The aim is to find the strain along [0001] under uniaxial stress at which Al2O3 (R-3c) has a minimum direct gap of 5.97 eV, to within 0.01 eV. The runs use PBEsol in VASP 6.6.1. The settings available for the runs are -3, -2, -1 and 0 %, and no others.

Run one is at 0 %. It gives 6.03 eV. The value from the first run, made at the extreme setting, is too high. With only one direction left, we take -1 % next. The result is 6.01 eV. A linear estimate based on the last two runs gives -3.0 %. Next is -3 %, the closest available setting, with a result of 5.92 eV. From the last two runs, a linear estimate points to -1.9 %. Rounding to the nearest available setting, we run at -2 % and obtain 5.97 eV. This is within the tolerance, so the search ends here.

The runs described above are summarized below in the order they were performed.

| strain (%) | minimum direct gap (eV) |
|---|---|
| 0 | 6.03 |
| -1 | 6.01 |
| -3 | 5.92 |
| -2 | 5.97 |